Which of 10 crystals of space group P4/nmm has a density of 6.3 g/cm³, within 0.1 g/cm³? The density is calculated with PBE in the unnamed plane-wave code, one candidate at a time. The mean atomic mass of each candidate is already known:

| candidate | mean atomic mass (u) |
|---|---|
| CsH2 | 45 |
| SiC | 20 |
| BaHCl | 58 |
| GeSn2O3 | 60 |
| HgH2 | 68 |
| LaN | 76 |
| WS | 108 |
| Cd2Ge | 99 |
| Cs2Au | 154 |
| Ga2As | 71 |

For crystals of space group P4/nmm, earlier results link a higher mean atomic mass to a higher density in most cases. The choice of the next candidate follows this trend.

1. For the first candidate, Cd2Ge, the density comes out as 7.2 g/cm³.
2. The result is too high. A crystal with a lower mean atomic mass follows, LaN at 76 u, and gives 6.8 g/cm³.
3. A straight line through the two latest results gives about 47 u for the mean atomic mass. The nearest candidate left, CsH2 at 45 u, gives 3.6 g/cm³.
4. By a linear estimate, the target lies at a mean atomic mass of about 71 u. The next candidate is Ga2As, nearest at 71 u, with a result of 6.0 g/cm³.

The search ends without a match. From the results so far and the rule that guided the search, the wanted crystal should have a mean atomic mass between 71 u and 76 u, yet no untried candidate falls in that range. The closest result was 6.0 g/cm³, for Ga2As.